Which of 9 crystals that contain lead has a maximum zone-centre phonon frequency without LO shift of 116 cm⁻¹, within 20 cm⁻¹? The maximum zone-centre phonon frequency without LO shift is calculated with LDA in GPAW 26.7.0, one candidate at a time.

Previous work has computed the bulk modulus for each candidate. The table collects these values.

| candidate | structure | bulk modulus (GPa) |
|---|---|---|
| SiGe2Pb | P-4m2 | 60.9 |
| YCdPb | half-Heusler | 57.9 |
| RbPbI3 | cubic perovskite | 20.0 |
| BaPbO3 | cubic perovskite | 132.3 |
| CsPbBr2Cl | P4/mmm | 26.9 |
| YZnPb | half-Heusler | 64.5 |
| CdPb2Se3 | P-3m1 | 65.2 |
| SnPb2TeSe2 | I4/mmm | 55.5 |
| PbTiO3 | cubic perovskite | 206.0 |

For crystals that contain lead, the bulk modulus and the maximum zone-centre phonon frequency without LO shift tend to rise together. Earlier results show that a higher bulk modulus mostly means a higher maximum zone-centre phonon frequency without LO shift. The search follows that hint.

1. The first calculation is for YCdPb. It yields 159 cm⁻¹.
2. This is above the target. A candidate with a lower bulk modulus should help, and SnPb2TeSe2 has one, at 55.5 GPa. Its result is 111 cm⁻¹.

That result is close enough to the target of 116 cm⁻¹. The search ends with this crystal.